# Finding the pressure that gives WS3 (P4/nmm) the wanted mean nearest-neighbour distance

Using PBE+D3(BJ) in VASP 6.6.1, I search for the pressure at which the mean nearest-neighbour distance of WS3 (P4/nmm) equals 2.212 Å, within 0.001 Å. For this question, I am limited to 0, 0.5, 1 and 2 GPa.

At 0 GPa the calculation gives 2.217 Å.

My result is too high at this point. Since pressure usually brings the atoms closer together, the next setting should be 0.5 GPa. It gives 2.215 Å.

A linear estimate based on the last two runs gives about 1.25 GPa. Since 1 GPa is the nearest setting available, I run it and find 2.212 Å.

This result lies within the tolerance of the target value, so no further run is needed.